**A target effective electron mass among crystals that contain indium**

Out of 11 crystals that contain indium, we want the one with an effective electron mass of 0.48 mₑ, within 0.02 mₑ. Candidates are calculated in turn with rev-vdW-DF2, using CP2K 2026.2. The atoms sit where a prior r2SCAN relaxation put them.

We already have the band gap for all candidates from earlier calculations. Here they are.

| candidate | structure | band gap (eV) |
|---|---|---|
| Sc5InN6 | Cm | 1.12 |
| Sc2GaInN4 | Pmm2 | 1.50 |
| In2Sn2O7 | Fd-3m | 0.57 |
| InI | Cmcm | 1.29 |
| In2Ge2O7 | Fd-3m | 1.33 |
| GaInS3 | C2/m | 0.55 |
| Sc3Al2InN6 | C2 | 1.28 |
| Sc2AlInN4 | Pmm2 | 1.20 |
| Cs3RbLi2In2F12 | R3m | 5.42 |
| Sc3InN4 | C2/c | 1.05 |
| Cs3RbLi2In2I12 | R3m | 1.02 |

For crystals that contain indium, earlier results point to a pattern: when the band gap is larger, the effective electron mass is mostly larger as well. We choose candidates with that in mind.

We start with Cs3RbLi2In2I12: 0.41 mₑ.

That is too low, so the next pick has a larger band gap: Sc2GaInN4, at 1.50 eV. It gives 0.49 mₑ.

So this crystal is the one we were looking for.